Finding the biaxial strain in the (010) plane that gives TiTaNbRu3 (Amm2) a wanted volume per atom

Question: at what biaxial strain in the (010) plane is the volume per atom of TiTaNbRu3 (Amm2) equal to 14.751 Å³, within 0.040 Å³? Method: PET-OMAD-S calculations with UPET. Only the settings -3.6, -2.4, -1.2 and 0 % are available for runs.

Start with -3.6 %: the result is 14.495 Å³.

The value is too low. Since stretching a crystal usually gives it more volume, the next setting to try is -2.4 %, which gives 14.680 Å³.

Closer, but not there yet, so the next run goes on to -1.2 %: 14.857 Å³.

The target of 14.751 Å³ lies between the results for -2.4 % and -1.2 %, yet both miss the tolerance. We therefore report -2.4 %, the closer one, with 14.680 Å³. Drawing a line between the two results, we would reach the target near -1.9 %.